Young's modulus across crystals of space group P4/mmm that contain oxygen: search for a target value

This search looks through 10 crystals of space group P4/mmm that contain oxygen for a Young's modulus of 225.6 GPa, within 4.0 GPa. I ran MACE-MPA-0 calculations in MACE for one candidate after another.

The table below gives the formation energy of each candidate, taken from earlier calculations.

| candidate | formation energy (eV/atom) |
|---|---|
| RbYHf2O6 | -3.30 |
| RuPbSO2 | -0.59 |
| Ba3Zr2TiO9 | -3.31 |
| Sr2Hf3PbO9 | -3.25 |
| CaNbSO2 | -2.26 |
| NdTiSO2 | -2.55 |
| Ba2TaRuO6 | -2.55 |
| Ba2HfTaO6 | -3.25 |
| Sr2NbGaO6 | -2.77 |
| Sr2HfTaO6 | -3.26 |

I guide the choice by a trend seen in earlier results for crystals of space group P4/mmm that contain oxygen: those with a higher formation energy mostly have a lower Young's modulus.

Starting candidate: Ba2HfTaO6, result 204.8 GPa. The result is below the target. Next came Ba3Zr2TiO9, with a lower formation energy of -3.31 eV/atom, which gave 225.7 GPa. That matches the target of 225.6 GPa within the tolerance, so this is the crystal I was after.